**Finding a target formation energy among crystals of space group Pnma**

Using PBE+U in VASP, I calculate the formation energy of 9 crystals of space group Pnma one by one until one comes to -3.006 eV/atom, within 0.090 eV/atom.

Before starting, I list the volume per atom of the candidates, which earlier calculations have already provided.

```
candidate  volume per atom (Å³)
ZrFeAgO4                   12.9
MnAsO4F                    13.1
ScCrO3                     10.4
EuCdPd                     24.8
GdIrGe                     19.4
TiTlCoO4                   13.6
LaCrO3                     12.3
LaMnO3                     12.8
YCrO3                      11.4
```

To pick candidates, I rely on what earlier results show for crystals of space group Pnma: those with a larger volume per atom mostly have a higher formation energy.

1. For ScCrO3, the first candidate, I get a formation energy of -3.128 eV/atom.
2. The result is below the target. I therefore choose LaCrO3, with a larger volume per atom of 12.3 Å³, and get -3.197 eV/atom.
3. With LaCrO3 I am further from the target than before, against the rule of thumb. Volume per atom is not all that matters here, and I keep searching. Since the value is too low, I move to MnAsO4F, whose volume per atom is larger at 13.1 Å³. The result is -1.776 eV/atom.
4. Since the value is too high, I move to LaMnO3, whose volume per atom is smaller at 12.8 Å³. The result is -3.015 eV/atom.

That fits -3.006 eV/atom within the tolerance, and the search ends after four runs.